This section searches 8 crystals that contain nitrogen for a crystal with a maximum zone-centre phonon frequency without LO shift of 649.3 cm⁻¹, to within 0.5 cm⁻¹. Each candidate in turn is calculated in the unnamed code with r2SCAN. For every candidate the mean nearest-neighbour distance is already known from earlier calculations. The table below collects these values.

```
candidate  structure  mean nearest-neighbour distance (Å)
HfNb3N4        P-6m2                                2.213
YScGaN3         P3m1                                2.248
InAlN2        P4/mmm                                2.205
MgBe2N2        P-3m1                                1.851
InN              R3m                                2.163
YAlN2          P-6m2                                2.159
MgZrN2          R-3m                                2.239
ScGa2N3         Imm2                                1.972
```

Earlier results for crystals that contain nitrogen show that those with a larger mean nearest-neighbour distance mostly have a lower maximum zone-centre phonon frequency without LO shift. This trend guides the choice of candidates.

The first candidate is MgBe2N2, whose maximum zone-centre phonon frequency without LO shift comes out at 812.7 cm⁻¹. With the last value too high, HfNb3N4 is taken next, as its mean nearest-neighbour distance (2.213 Å) is larger. The calculation yields 649.5 cm⁻¹. Since this falls within the tolerance, the search is complete and this crystal is the answer.